Pd3Pt2IrGe3 (Pm): adjusting biaxial strain in the (010) plane to obtain a required in-plane stress

The in-plane stress of Pd3Pt2IrGe3 (Pm) is to be brought to -5.1 GPa, within 0.8 GPa, by adjusting the biaxial strain in the (010) plane. All runs use r2SCAN in VASP 6.6.1. Only the settings -3, -1.5, +1.5 and +3 % are accessible to the calculations.

At -1.5 %, the initial calculation yields -3.3 GPa. At this stage the result is too high. It is known that more stretching needs more tensile stress. The search therefore moves to -3 %, where the value is -7.3 GPa. Between -3 % and -1.5 %, two neighbouring settings, the result passes through the target of -5.1 GPa. Neither setting, however, gives a value within the tolerance, so the search finds no match. The nearest value is -3.3 GPa, obtained with -1.5 %. Interpolating linearly gives an estimate of about -2.2 % for the target.